# GaIn2Se2S2 (P3m1) and its lattice parameter c: a scan of pressure

The lattice parameter c of GaIn2Se2S2 (P3m1) is calculated at several values of pressure with PBE+D3(BJ) in Quantum ESPRESSO 7.5, until it reaches 12.63 Å to within 0.02 Å. Runs can be carried out at 0, 2, 4 and 8 GPa, and nowhere in between.

The search begins at 0 GPa, which gives 12.93 Å.

At this stage the result is too high. It is known that pressure usually shortens the lattice parameters, so the search moved to 4 GPa, which gave 12.63 Å.

As this is within the tolerance around the target, the search ends.